### Search over pressure for a chosen mean nearest-neighbour distance of CuAg4AuSn4 (Pm)

For CuAg4AuSn4 (Pm), the pressure giving a mean nearest-neighbour distance of 2.744 Å, to within 0.002 Å, was sought through a series of calculations with PBEsol in VASP. The runs were restricted to the following settings: 0, 1, 2 and 4 GPa.

A first calculation at 0 GPa yielded 2.764 Å. 1 GPa was tried next and gave 2.754 Å. It had been chosen because the value was too high and because pressure usually brings the atoms closer together.

The straight line through the two most recent results crossed the target near 2.0 GPa. At 2 GPa, the nearest available setting, the result was 2.744 Å. This was within the tolerance, and the search ended.